Which biaxial strain in the (100) plane puts the mean nearest-neighbour distance of ZrTiSi4 (Amm2) at 2.504 Å, within 0.001 Å? Calculations with LDA in VASP settle it. Runs are only available at -3.6, -2.4, -1.2 and 0 %.

Starting at 0 %: 2.514 Å. The value is too high, and since stretching a crystal usually moves its atoms apart, the next run uses −2.4 %. It gives 2.504 Å. That meets the target: −2.4 % gives 2.504 Å, against 2.504 Å, after two runs.